One at a time, candidates from 12 crystals of two elements are calculated with r2SCAN in GPAW until one shows a band gap of 1.42 eV, within 0.05 eV. Relaxation of the crystal structures had been done with HSE06+D3 before the present calculations.

The mean atomic mass of each candidate is already known and is listed below.

| candidate | structure | mean atomic mass (u) |
|---|---|---|
| GaSe | R3m | 74.3 |
| ZrS2 | CdI2 type | 51.8 |
| InS | P6_3/mmc | 73.4 |
| AlS | P6_3/mmc | 29.5 |
| ZrS3 | P2_1/m | 46.9 |
| HfSe2 | CdI2 type | 112.1 |
| MoS2 | P6_3/mmc | 53.4 |
| GaS | R-3m | 50.9 |
| Te2C | Pbcn | 89.1 |
| GaSe | P6_3/mmc | 74.3 |
| PtS2 | CdI2 type | 86.4 |
| GaS | P6_3/mmc | 50.9 |

Previous results for crystals of two elements show mean atomic mass and band gap mostly moving in opposite directions, those with a higher mean atomic mass having a smaller band gap. This guides the selection.

For AlS, the first candidate, the calculated band gap is 2.01 eV. This is too high, so a crystal with a higher mean atomic mass comes next: MoS2, with a mean atomic mass of 53.4 u. It gives 1.07 eV. A straight line through the last two results puts the target at a mean atomic mass of about 44.5 u. Among the crystals left, ZrS3 comes nearest, with 46.9 u, and it gives 1.44 eV. This crystal is therefore the one sought, and the search ends.